Question: which of 12 crystals that contain tellurium reaches a maximum zone-centre phonon frequency without LO shift of 278.0 cm⁻¹, within 10.0 cm⁻¹? I answer it one calculation at a time, with MACE-MPA-0+D3(BJ) in MACE 0.3.16. The bulk modulus of every candidate is already known from earlier calculations. I list them here.

| candidate | bulk modulus (GPa) |
|---|---|
| ZnHg4Te5 (I-4m2) | 41.3 |
| Mg2SnTe3 (Immm) | 46.0 |
| La4Te3N2 (Pnnm) | 48.7 |
| ZnTe (wurtzite) | 51.8 |
| Sb2Te2S (R3m) | 47.2 |
| Zn5Te3Se2 (Cm) | 54.7 |
| CdHgTeSe (P3m1) | 40.6 |
| GeTeO4 (Cmmm) | 174.5 |
| Mg2Hg4Te3Se3 (P3m1) | 40.9 |
| Y2Bi2Te3Se3 (Cm) | 35.8 |
| NaLaTe2 (R-3m) | 28.3 |
| W2TeSe3 (C2/m) | 63.6 |

I rely on a trend seen in earlier results for crystals that contain tellurium: a higher bulk modulus usually means a higher maximum zone-centre phonon frequency without LO shift.

First candidate: GeTeO4. Result: 633.7 cm⁻¹. The result is above the target, so the next pick has a lower bulk modulus. That is W2TeSe3, with 63.6 GPa, and it gives 278.2 cm⁻¹. That is the crystal sought. I needed two runs to find it.